Here is the search for a maximum atomic spin moment of 3.582 μB, within 0.100 μB, among 13 crystals of two elements. Each candidate was calculated in turn with LDA in CP2K 2026.2. These calculations start from structures that had already been relaxed with PBE. From calculations done before, the density of states near the Fermi level of each candidate is as follows:

| candidate | structure | DOS within 0.2 eV of the Fermi level (states/eV per atom) |
|---|---|---|
| AlFe | CsCl type | 1.122 |
| ScNi5 | P6/mmm | 1.005 |
| MoO2 | P4_2/mnm | 1.214 |
| Mn3Sn | P6_3/mmc | 1.092 |
| CoAg | WC type | 1.251 |
| FeCo | Cmmm | 0.862 |
| FeNi | P4/mmm | 0.641 |
| CrSb | NiAs type | 0.546 |
| MnAs | NiAs type | 0.627 |
| Ni5Cu3 | I4/mmm | 1.302 |
| FeO | NiAs type | 0.534 |
| VO2 | rutile | 0.538 |
| FeCu4 | R-3m | 1.045 |

For crystals of two elements, previous results suggest that the density of states near the Fermi level and the maximum atomic spin moment mostly move in opposite directions. Candidates with a higher density of states near the Fermi level should therefore have a smaller maximum atomic spin moment, and I chose on that basis.

The first candidate was VO2, and its maximum atomic spin moment came out as 1.120 μB. Too low, so I picked FeO, whose density of states near the Fermi level of 0.534 states/eV per atom is lower. Its result was 3.651 μB. Since this is within the tolerance, this crystal is the answer, found after two runs.